### Finding the share of Zn replaced by Hg that gives ZnSe (wurtzite) a chosen lattice parameter b

We look for the share of Zn replaced by Hg that brings the lattice parameter b of ZnSe (wurtzite) to 7.444 Å within 0.030 Å, calculating with Stillinger-Weber in LAMMPS. Calculations are available only at the following settings: 0, 25, 50, 75 and 100 %.

Run 1 is made at 75 %. It gives 7.339 Å. The value lies below the target, and a single point does not tell the direction, so we try 50 % next and obtain 7.216 Å. A linear estimate from the last two points puts the target near 96 %, so the run is made at 100 %, the closest setting available, and gives 7.451 Å. That is within the tolerance, and no further run is needed.